## Which biaxial strain in the (001) plane gives AuBr (P4_2/ncm) the refractive index we want?

The goal is to find the biaxial strain in the (001) plane that brings the refractive index of AuBr (P4_2/ncm) to 2.556, with a tolerance of 0.006. Each run is a PBE+D3(BJ) calculation in Quantum ESPRESSO 7.5. The settings you can choose from are -1.6, -0.8, 0, +0.8 and +1.6 %, and nothing in between can be run.

Our first run is at +1.6 %. The result is 2.466. Our first run sat at the end of the range of settings, and its value came out too low. Only settings on one side remain, so we try +0.8 % next, which gives 2.491.

A straight line through the last two runs reaches the target at about -1.28 %. The nearest available setting is -1.6 %, which gives 2.575. The linear estimate from the last two runs is about -1.06 %. Of the available settings, -0.8 % is nearest. It gives 2.545. The search ends without a match. The target of 2.556 lies between the results for -1.6 % and -0.8 %, which are neighbours among the available settings, and both miss the tolerance. Of the two, -0.8 % comes closest with 2.545. Drawing a straight line between them puts the target at about -1.09 %.